This entry seeks the pressure at which Re (hcp) has a change in volume per atom of -0.993 %. A deviation of 0.100 % is accepted. The runs use rev-vdW-DF2 in CP2K 2026.2. Each run must use one of the settings 2.5, 5, 7.5 and 10 GPa.

A first calculation at 10 GPa yields -2.488 %. The opening run used the extreme setting at one end. Its value lay below the target. The remaining candidates all lie on one side of it. Of these, 5 GPa comes next. It yields -1.286 %. The last step fell short. Going on to 2.5 GPa gives -0.654 %. The results for 2.5 GPa and 5 GPa straddle -0.993 %. The two settings are neighbours, so no setting lies between them. Neither result is close enough. The closest setting is 5 GPa, with a value of -1.286 %. The target would be reached at about 3.8 GPa on a straight line.